Locating the biaxial strain in the (11-20) plane at which Ni3Au3Sn2 (R-3m) reaches a set volume per atom

Using the unnamed code with PBEsol, we vary the biaxial strain in the (11-20) plane for Ni3Au3Sn2 (R-3m) until its volume per atom comes to 15.958 Å³, within 0.010 Å³. The setting can take the values -1.5, -0.75, 0, +0.75 and +1.5 %, and runs at intermediate settings are not possible.

We start at 0 % and obtain 15.836 Å³. So far the result is too low. It is known that stretching a crystal usually gives it more volume. This points to +1.5 % as the next setting, which yields 15.954 Å³. The result is close enough to 15.958 Å³, and no further runs are needed.